## Strain normal to the plane of CdTe (rock salt) as a function of biaxial strain in the (110) plane

At which biaxial strain in the (110) plane does the strain normal to the plane of CdTe (rock salt) come to 1.54 %, within 0.10 %? Calculations with SCAN in VASP 6.6.1 are used to answer this. The available settings are limited to -1.5, -0.75, +0.75 and +1.5 %.

The initial run is at +0.75 %. It gives -0.71 %.

So far the result is too low. It is known that a crystal that is stretched in a plane usually gets thinner across it. This points to -0.75 % as the next setting, and it gives 0.77 %.

A straight line through the last two runs reaches the target at about -1.53 %. The nearest available setting is -1.5 %, which gives 1.54 %.

This is within the tolerance, and the search ends here.